Crystals of space group Cm: a search by formation energy

Our task is to find, among 11 crystals of space group Cm, a crystal whose formation energy is −2.79 eV/atom, within 0.10 eV/atom. We use PBE in SIESTA 5.4.2 and calculate one candidate after another. Here is the mean nearest-neighbour distance for each candidate, as found in earlier calculations:

<table>
<tr><th>candidate</th><th>mean nearest-neighbour distance (Å)</th></tr>
<tr><td>YAl2Ga2InN6</td><td>1.97</td></tr>
<tr><td>HfTiV2O8</td><td>1.87</td></tr>
<tr><td>CdRh2Ge2Pb</td><td>2.70</td></tr>
<tr><td>GaInAsN</td><td>2.21</td></tr>
<tr><td>Al6SbAs3P2</td><td>2.45</td></tr>
<tr><td>AlIn6As5P2</td><td>2.59</td></tr>
<tr><td>MgCdO2</td><td>2.06</td></tr>
<tr><td>Al3GaO6</td><td>1.84</td></tr>
<tr><td>YScIn2N4</td><td>2.32</td></tr>
<tr><td>Bi3SbPClO4</td><td>2.39</td></tr>
<tr><td>Si3Ge8Sn3</td><td>2.51</td></tr>
</table>

Here is a helpful pattern from earlier results: among crystals of space group Cm, the mean nearest-neighbour distance and the formation energy mostly rise together. So we let the mean nearest-neighbour distance guide our choice. Our first candidate, YAl2Ga2InN6, gives −0.86 eV/atom. That is too high, so next we try a crystal with a smaller mean nearest-neighbour distance: Al3GaO6, whose mean nearest-neighbour distance is 1.84 Å. It gives −2.73 eV/atom. This is the one we were after, with the target of −2.79 eV/atom met, and the search ends after two runs.